**Finding a crystal with a chosen effective hole mass among crystals of four elements**

We look for a crystal with an effective hole mass of 1.19 mₑ, give or take 0.03 mₑ, among 12 crystals of four elements. Each candidate is calculated in turn with r2SCAN+D4 in VASP 6.6.1. Structural relaxation was done beforehand with PBEsol. The candidates and their minimum direct gap, as known from earlier calculations, are these:

```
candidate    structure  minimum direct gap (eV)
LiBePS4            I-4                     3.34
Al2GaInSb4        Pmm2                     0.96
CaZnCd2O4         Amm2                     0.95
AlGa2BN4         P-42m                     3.37
Al2Ga2AsP3          Pm                     1.74
Li6HS2I             C2                     4.25
AlGaIn2O6           R3                     3.04
Mg2ZnCdO4         P4mm                     2.77
CuSbSeO            R3m                     1.19
NaSbSeO            R3m                     2.05
Cs2IBrO6            Cm                     3.47
Zn2Cd3Se2S3         Cm                     1.56
```

Earlier results suggest a useful rule for crystals of four elements: those with a larger minimum direct gap mostly have a larger effective hole mass. The search followed this rule. We start with Zn2Cd3Se2S3, which gives 0.35 mₑ. The last result falls short, so we go to Cs2IBrO6, where the minimum direct gap is larger (3.47 eV). The calculation gives 1.13 mₑ. To bring the value up, we take Li6HS2I, which has a larger minimum direct gap (4.25 eV). This gives 1.18 mₑ. This is the crystal we were looking for, so the search ends here.